Share of Sc replaced by Pb needed for the target Young's modulus of ScSe (rock salt)

At which share of Sc replaced by Pb does the Young's modulus of ScSe (rock salt) come to 107.60 GPa, within 3.00 GPa? We answer this with PET-OMAD-S calculations in UPET. The available settings are limited to 0, 25, 75 and 100 %.

The first run, at 25 %, gives 80.72 GPa. This is too low, and one run does not show which way to go, so a second run follows at 100 %. It gives 56.38 GPa. The change went the wrong way. Going to the other side, at 0 %, gives 109.51 GPa. That lies within tolerance of the target of 107.60 GPa. The search ends after three runs. Between the runs, linear interpolation places exactly 107.60 GPa at about 1.7 %.